The biaxial strain in the plane normal to [001] at which NbAs (CsCl type) reaches a target pressure

The pressure of NbAs (CsCl type) is to be brought to −1.9 GPa, within 0.2 GPa, by adjusting the biaxial strain in the plane normal to [001]. Each setting is calculated with PBEsol using the unnamed code. Calculations are available only at the following settings: +0.7, +0.96, +1.12 and +2.8 %.

The search begins at +2.8 %, which gives −6.5 GPa. As the result to date is too low, and because stretching a crystal lowers the pressure in it, the search moves to +0.96 %. This gives −2.4 GPa.

On a straight line through the two latest runs, the target falls at about +0.74 %. At +0.7 %, the nearest setting, the value is −1.8 GPa. As this falls within the tolerance, the search is complete.